A worked search through crystals that contain lithium for a given elastic constant C13

The question is which of 16 crystals that contain lithium has an elastic constant C13 of 28 GPa, within 2 GPa. It is answered by calculating the elastic constant C13 of the candidates one by one, with MACE-MPA-0 in MACE 0.3.16.

The table below gives the volume per atom for each candidate, as obtained in earlier calculations.

| candidate | structure | volume per atom (Å³) |
|---|---|---|
| Li3Ga2Ag3 | P-6m2 | 16.40 |
| NaLiLu2O4 | I-4m2 | 12.46 |
| BaLi2O2 | I4_1/amd | 16.28 |
| KLiTa2O6 | R3 | 12.85 |
| LiGa4Fe6 | R-3m | 13.38 |
| Na2Li2TaNb3O12 | R3 | 11.90 |
| LiAlO2 | P4_12_12 | 10.93 |
| NaLi7O4 | R-3m | 13.75 |
| Li2NbCr3O8 | R-3m | 11.04 |
| CaLiNiP2 | I-4m2 | 15.30 |
| CsLi6BiO6 | R-3m | 11.79 |
| LiGaS2 | P3m1 | 20.70 |
| Li4Au2SnPb | R3m | 18.08 |
| CsLiBi2O6 | R3 | 15.69 |
| Li2CdSiTe4 | I-4 | 31.71 |
| Li2Ta2PbO7 | I4/mmm | 12.45 |

The choice of candidates can be guided by earlier results for crystals that contain lithium. In those, the elastic constant C13 was mostly lower when the volume per atom was larger.

The first candidate is Na2Li2TaNb3O12, for which an elastic constant C13 of 54 GPa is obtained.

A larger volume per atom should bring the value down, so LiGaS2 is chosen, with 20.70 Å³. Its result is 24 GPa.

By a linear estimate through the last two points, a volume per atom of about 19.53 Å³ would be needed. Of the candidates not yet calculated, Li4Au2SnPb comes nearest, at 18.08 Å³, and its result is 27 GPa.

The target, 28 GPa, is met within the tolerance, so the search ends with this crystal after three runs.